We want the biaxial strain in its plane at which Si2AsP (single layer) has a film height of 4.719 Å. A deviation of up to 0.008 Å is acceptable. The calculations use PBE in VASP 6.6.1. Only the settings 0, +1, +2 and +4 % are open to us.

The search starts at 0 %, which gives 4.762 Å. The first run used an extreme setting. Its value is too high. Only settings on one side remain. The next run uses +1 %. It gives 4.723 Å. This falls within the tolerance. No further runs are needed.